**Finding the thickness of a film with (010) faces that gives CoNiSi2 (Pmc2_1) a chosen surface energy**

Runs with SevenNet-l3i5 in SevenNet are used to find the thickness of a film with (010) faces that brings the surface energy of CoNiSi2 (Pmc2_1) to 2.534 J/m², within 0.006 J/m². The choice is limited to 5.7, 11.5, 17.2 and 23 Å, since runs are possible only there.

At 11.5 Å, the first run gives 2.654 J/m². Too high, but a single run gives no direction. A second run at 5.7 Å gives 2.536 J/m². The result is within the tolerance, and no further run is needed.